Searching crystals that contain silver for a given product of resistivity and mean free path

Among 13 crystals that contain silver, we look for one with a product of resistivity and mean free path of 9.2 ×10⁻¹⁶ Ω m², to within 0.2 ×10⁻¹⁶ Ω m². Each candidate is calculated in turn, with PBE in Quantum ESPRESSO.

Earlier calculations give us the volume per atom of every candidate, listed below.

| candidate | structure | volume per atom (Å³) |
|---|---|---|
| Li2AgPb | F-43m | 19.1 |
| Li2InAg | F-43m | 17.7 |
| LiAg2Ge | Heusler | 16.6 |
| AlAgRhRu | F-43m | 14.8 |
| MgAg | CsCl type | 18.5 |
| AgAu | P4/mmm | 17.8 |
| Li2AgSn | F-43m | 17.9 |
| Al3Ag | Cmmm | 16.8 |
| AgW3 | Cu3Au type | 16.1 |
| AlAg | P4/mmm | 17.1 |
| Sc2CuAg | Heusler | 18.8 |
| ScAg2 | I4/mmm | 19.0 |
| AlNiAgRu | F-43m | 14.1 |

Earlier results give a guide for crystals that contain silver: when the volume per atom is larger, the product of resistivity and mean free path is mostly larger as well. First up is AlAg, with a product of resistivity and mean free path of 8.0 ×10⁻¹⁶ Ω m². That is too low, so next we take a crystal with a larger volume per atom: AgAu, whose volume per atom is 17.8 Å³. It gives 9.3 ×10⁻¹⁶ Ω m². This crystal meets the target, and we stop after two runs.